Finding the biaxial strain in the (100) plane that gives HgCl (I4/mmm) its wanted strain normal to the plane

At which biaxial strain in the (100) plane does the strain normal to the plane of HgCl (I4/mmm) reach 1.7 %, within 0.3 %? Calculations with rev-vdW-DF2 in VASP answer this. Only the settings -2, -1, +1 and +2 % are available for a run, and the search stays within them.

We start at +2 % and obtain -3.4 %.

So far the value is too low. We know that a crystal that is stretched in a plane usually gets thinner across it. This points to +1 % as the next setting, and it yields -1.7 %.

A straight line through the last two runs reaches the target at about -1.0 %. The nearest available setting is -1 %, and it gives 1.8 %.

That is close enough to the target of 1.7 %, and the search ends here.